For MnPd (CsCl type), the thickness of a film with (110) faces is varied until the net spin moment per atom reaches 2.225 μB within 0.001 μB. Each run is a PBEsol calculation in SIESTA. The data set covers 4.3, 8.7, 13 and 17.4 Å and no intermediate settings.

First, at 4.3 Å: 2.309 μB.
With the first run at an extreme setting and a result above the target, there is no room to go further out. The search continues with 13 Å and obtains 2.227 μB.
That step moved in the right direction without reaching the target. A run at 17.4 Å, further on, gives 2.224 μB.
Since this lies within the tolerance of the target, no further runs are needed.